To find a crystal with a formation energy of -1.04 eV/atom, within 0.09 eV/atom, candidates from a set of 12 crystals of four elements are calculated one by one. The calculations use SevenNet-0+D3(BJ) in SevenNet.

Each candidate's mean atomic mass was available from the start and is listed below.

```
candidate    structure  mean atomic mass (u)
TiZn2SnO6           R3                    39
AgAsNF             R3m                    54
LaAlSi2O7         C2/m                    30
Hf4SN4O             Cm                    82
Rb2KNb3O9         P3m1                    42
ScInCu2O4         C2/m                    44
LaGd3Pt4Bi4      P-43m                   186
Li2AlGaO4       C222_1                    22
CaZrAl2O6          R32                    28
Cs2AlInCl6       Fm-3m                    62
La3GdPt4Bi4      P-43m                   183
La2ScAlO6          R-3                    45
```

Among crystals of four elements, earlier results suggest that a higher mean atomic mass mostly goes with a higher formation energy. The search uses this to choose the next candidate.

1. The search begins with TiZn2SnO6, which gives -2.02 eV/atom.
2. That is below the target. The next candidate therefore has a higher mean atomic mass: Cs2AlInCl6, at 62 u, which gives -1.80 eV/atom.
3. The last result is too low, so a crystal with a higher mean atomic mass is next: Hf4SN4O, whose mean atomic mass is 82 u. It gives -1.75 eV/atom.
4. To bring the result up, the search picks a crystal with a higher mean atomic mass: La3GdPt4Bi4 (183 u). It gives -1.02 eV/atom.

This crystal fits the search, and no further candidates are needed.